Which of 11 crystals of four elements has an elastic constant C44 of 43.21 GPa, within 5.00 GPa? The elastic constant C44 is calculated with PET-OMat-S in UPET 0.3.1, one candidate at a time.

The following values of mean nearest-neighbour distance for the candidates come from earlier calculations.

```
candidate	mean nearest-neighbour distance (Å)
Y2MgAu2Sn (P3m1)	2.867
Ca2TiNiO6 (P4/mmm)	2.044
Zr2TaNbN4 (P-6m2)	2.239
In5Ni2Ag2Bi (P3m1)	2.796
TiCrMoN3 (P3m1)	2.093
CoNi4Cu2Pt (P3m1)	2.488
MnCdTeSe (P3m1)	2.832
HfWCN (R3m)	2.207
YNi2P2C (I4/mmm)	2.036
Sc2Ni2SnTe (R3m)	2.616
Cs3SbAsCl9 (P3m1)	2.802
```

Earlier results for crystals of four elements link mean nearest-neighbour distance and elastic constant C44: where the mean nearest-neighbour distance is larger, the elastic constant C44 is mostly lower. This rule guides the search. Calculated first, Zr2TaNbN4 gives an elastic constant C44 of 120.50 GPa. Too high, so the search moves to a larger mean nearest-neighbour distance. In5Ni2Ag2Bi, at 2.796 Å, gives 14.27 GPa. By a straight line through the last two results, the target lies at a mean nearest-neighbour distance of roughly 2.644 Å. Next is Sc2Ni2SnTe (2.616 Å), with a result of 61.52 GPa. After three runs, the search ends without a match. The results and the search rule point to a mean nearest-neighbour distance between 2.616 Å and 2.796 Å, and none of the remaining untried candidates lies in that range. The closest was Sc2Ni2SnTe, with 61.52 GPa.